### Screening crystals that contain carbon for a target formation energy

In this example we search 12 crystals that contain carbon for one with a formation energy of 0.5461 eV/atom, within 0.0800 eV/atom. Each candidate's formation energy is calculated in turn with PET-MAD-S 1.6 in UPET 0.3.1.

Earlier calculations give the volume per atom for every candidate, as shown here.

```
candidate          volume per atom (Å³)
TaC (WC type)                     11.55
Ta4V3C7 (R-3m)                    10.20
GePb2C (Pmn2_1)                   24.76
SnC (P6_3mc)                      16.08
Si3Ge2PbC2 (Cmm2)                 17.01
HfTa2CN2 (P3m1)                   11.23
Zr3Hf2C2N3 (Immm)                 12.33
Zr3Mo3C2N4 (P3m1)                 11.51
TiAlCN (P3m1)                     11.05
TaNbC2 (Imm2)                     11.64
Ti4Ge2SnC3 (P3m1)                 16.82
Si5Ge5SnC (Pm)                    20.31
```

Earlier results for crystals that contain carbon show that those with a larger volume per atom mostly have a higher formation energy. We use this to guide our choice.

The first candidate is Zr3Mo3C2N4. Its formation energy comes out as -0.7688 eV/atom. We are below the target, so we go to Si5Ge5SnC, whose volume per atom is larger at 20.31 Å³. This gives 0.2193 eV/atom. If we draw a straight line through the last two results, the target falls at a volume per atom of roughly 23.22 Å³. The closest remaining candidate is GePb2C (24.76 Å³), which gives 0.9116 eV/atom. Here the search finishes, and it has not turned up the crystal we wanted. Based on our results and on the rule used to choose candidates, a volume per atom between 20.31 Å³ and 24.76 Å³ would be expected, but none of the candidates still untried has one. Of everything we computed, Si5Ge5SnC's value of 0.2193 eV/atom was the closest.